### Finding the biaxial strain in the (001) plane that gives Ti2SiGeO8 (Imm2) a chosen density

We look for the biaxial strain in the (001) plane that gives Ti2SiGeO8 (Imm2) a density of 4.64 g/cm³, within 0.01 g/cm³, using rigid-ion Morse calculations in LAMMPS. The available runs cover -3, -2, -1 and 0 % and nothing in between.

At -2 %, the first calculation yields 4.76 g/cm³. It is known that stretching a crystal usually lowers its density. With the current value too high, the search moves to 0 % and obtains 4.64 g/cm³. This lies close enough to the target to end the search.